Matching a target lattice parameter c of BN (wurtzite) through adjustment of the share of N replaced by P

The question considered here is which share of N replaced by P brings the lattice parameter c of BN (wurtzite) to 4.37 Å, to within 0.08 Å. It is answered by calculations in the unnamed plane-wave code with PBE. Runs were possible at 0, 33.3, 66.7, 83.3 and 100 % only, and the discussion below is confined to these settings.

The search begins at 33.3 %, where the result is 4.60 Å. Because the value is too high and one run does not show which way to move, a second setting, 66.7 %, is tried. The result there is 4.94 Å. A linear estimate based on the last two runs places the target near 11 %. The closest setting that can be used is 0 %, and there the result is 4.22 Å. It follows that none of the available settings satisfies the criterion. The target of 4.37 Å lies between the values obtained at 0 % and 33.3 %, two neighbouring settings, but each deviates by more than the tolerance. The smaller deviation belongs to 0 %, at 4.22 Å. By linear interpolation, the target would be reached at approximately 13 %.